The task is to pick from 12 crystals that contain indium the one whose band gap is 0.967 eV, to within 0.050 eV. Each candidate in turn is calculated with rSCAN, using VASP 6.6.1. All crystal structures had been relaxed with PBEsol before these calculations.

As a guide, here is the known mean atomic mass of every candidate.

```
candidate	mean atomic mass (u)
AlGa2InAsP3 (Pm)	56.14
In4AuPd3 (P3m1)	121.94
In5SbAs3P (P1)	95.16
In3Au2Bi (R3m)	157.90
Y2In3N5 (I4/mmm)	59.23
AlGa3In2As3P3 (Cm)	65.29
In2CS (P3m1)	68.43
AlGa2InAsP3 (Ima2)	56.14
AlIn2Sb2As (P3m1)	95.84
Ga5InSb6 (Cm)	99.50
V2InAgO6 (P4/mmm)	42.06
Al2InAsP2 (P3m1)	50.94
```

Among crystals that contain indium, those with a higher mean atomic mass mostly have a smaller band gap, according to earlier results. The search follows this.

1. The first candidate is Al2InAsP2. Its band gap comes out as 1.049 eV.
2. The value is too high. Next comes AlGa2InAsP3 (Ima2), whose mean atomic mass is higher, at 56.14 u. It gives 1.488 eV.
3. With AlGa2InAsP3 (Ima2), the value moved away from the target. So the mean atomic mass does not settle the result by itself. We keep searching. We need to come down, so we choose In5SbAs3P, whose mean atomic mass is higher, at 95.16 u. This gives 0.204 eV.
4. A straight line through the last two results puts the target at a mean atomic mass of about 71.97 u. The closest remaining candidate is In2CS, at 68.43 u. It gives 0.000 eV.
5. The rule of thumb failed for In2CS. Its result is further from the target, so mean atomic mass is not the whole story. The search continues. Since the value is too low, the next candidate has a lower mean atomic mass. That is Y2In3N5, with 59.23 u. Its result is 0.943 eV.

This is the crystal we looked for.